It was to be found which of 12 crystals that contain chlorine reaches a minimum direct gap of 0.7 eV, within 0.1 eV. For this, the candidates were calculated one at a time with PBEsol, using VASP 6.6.1. The calculations were done on structures that had previously been relaxed with PBE. For each candidate, the mean atomic mass, which was known beforehand, is given in the following table.

| candidate | structure | mean atomic mass (u) |
|---|---|---|
| Cs2Au2Br5Cl | Fmm2 | 109.5 |
| CuAgCl2 | P3m1 | 60.6 |
| K6CdCl8 | Fm-3m | 42.0 |
| CsTlCl3 | Fm-3m | 88.7 |
| SrMgCl4 | P4/mmm | 42.3 |
| AgCl | rock salt | 71.7 |
| BaSrCl2F2 | R-3m | 55.6 |
| Cs2Au2I3Cl3 | Fmm2 | 114.7 |
| Pb2ClOF | Cmme | 97.0 |
| CsKTeCl6 | F-43m | 56.9 |
| CuAuCl2 | P4/mmm | 82.9 |
| Cs2Pb2Br3Cl3 | P-4m2 | 102.6 |

For crystals that contain chlorine, a higher mean atomic mass has been found in earlier results to go mostly with a smaller minimum direct gap. The choice was guided by this.

First, CsKTeCl6 was calculated, with a result of 2.8 eV. The result exceeded the target, and Pb2ClOF, whose mean atomic mass was 97.0 u, was chosen for its higher mean atomic mass. It gave 2.6 eV. To bring the result down, Cs2Au2I3Cl3 was taken next, as its mean atomic mass of 114.7 u is higher. It gave 0.7 eV. With this value the target of 0.7 eV is reached within the tolerance, and this crystal was taken as the answer after three runs.